This search varies the strain along [100] under uniaxial stress for K2MnS2 (Ibam). The target is a uniaxial stress of -0.40 GPa, give or take 0.04 GPa. The calculations use r2SCAN in VASP. Calculations can be done for -1.5, -0.75, +0.75 and +1.5 % and for no other setting.

The search begins with a run at -0.75 %, which gives -0.18 GPa.

So far the result is too high. Since more stretching needs more tensile stress, the next run uses -1.5 %. The result is -0.38 GPa.

This is within the tolerance of the target, -0.40 GPa. The search ends here, after two runs.